The question addressed is which strain along [100] under uniaxial stress brings the band gap of Si3Ge5Sn2 (C2) to 0.51 eV, within 0.02 eV. Answers are obtained from PBE calculations carried out in GPAW. All structures were first relaxed using PBEsol, and the present calculations were performed on these relaxed structures. Within this study, a crystal can be evaluated at -3, -2, -1 and 0 % only.

The first run, at 0 %, gives 0.54 eV. The first run used the extreme setting, and the value it gave is too high. Only settings on one side of the range remain, so -2 % is tried next. It gives 0.31 eV.

The target is bracketed by the runs at -2 % and 0 %. A run at -1 %, between these settings, returns 0.45 eV. The settings -1 % and 0 % are neighbours, and the target of 0.51 eV lies between their results, but neither result is within the tolerance. The closer of the two is 0 %, with 0.54 eV. A linear interpolation between them reaches the target at about -0.3 %.